Ta2O5 (Pmmn): finding the biaxial strain in the (001) plane that gives a chosen mean nearest-neighbour distance

This section determines the biaxial strain in the (001) plane at which Ta2O5 (Pmmn) attains a mean nearest-neighbour distance of 1.9572 Å, with a tolerance of 0.0020 Å. All runs use PET-OMat-S in UPET. The settings open to calculation are 0, +0.75, +1.5 and +2.25 %.

The search starts at +1.5 %, where the value is 1.9683 Å. At this stage the value is too high. Because stretching a crystal usually moves its atoms apart, the search moves to 0 %. The result is 1.9431 Å.

The last two runs define a straight line. It meets the target at roughly +0.84 %, so the next run is at +0.75 %. The value is 1.9586 Å. This lies within the tolerance. The search ends here.